## Selecting among crystals that contain lithium by minimum direct gap

Target: a minimum direct gap of 2.625 eV, within 0.090 eV. Candidates: 8 crystals that contain lithium. Method: RPBE in SIESTA 5.4.2, one crystal per run. Structural relaxation was done separately, with PBE, ahead of the calculations reported here. The candidates and their known mean atomic mass are listed below.

<table>
<tr><th>candidate</th><th>mean atomic mass (u)</th></tr>
<tr><td>LiGeBO4 (I-4)</td><td>22.05</td></tr>
<tr><td>LiNbO3 (R-3)</td><td>29.57</td></tr>
<tr><td>Li7TaO6 (R3)</td><td>23.25</td></tr>
<tr><td>NaLiTaNbO6 (R3)</td><td>39.98</td></tr>
<tr><td>Li7NbO6 (R3)</td><td>16.96</td></tr>
<tr><td>LiTa2AgO6 (Cmmm)</td><td>57.27</td></tr>
<tr><td>Li2ZrO3 (C2/c)</td><td>25.52</td></tr>
<tr><td>LiLaTiO4 (P4/nmm)</td><td>36.82</td></tr>
</table>

For crystals that contain lithium, previous results indicate that the minimum direct gap mostly falls as the mean atomic mass rises: a higher mean atomic mass tends to mean a smaller minimum direct gap. The choice of candidate follows this trend.

First up is Li2ZrO3, with a calculated minimum direct gap of 3.889 eV. To bring the value down toward the target, we try a higher mean atomic mass. NaLiTaNbO6, at 39.98 u, gives 3.177 eV. Too high. We move to a crystal with a higher mean atomic mass, namely LiTa2AgO6 (57.27 u), which gives 1.665 eV. The search ends without a result. Its guiding rule points to a mean atomic mass in the range 39.98 u to 57.27 u, but the list of untried candidates contains nothing in that range. For reference, the closest value obtained was 3.177 eV, for NaLiTaNbO6.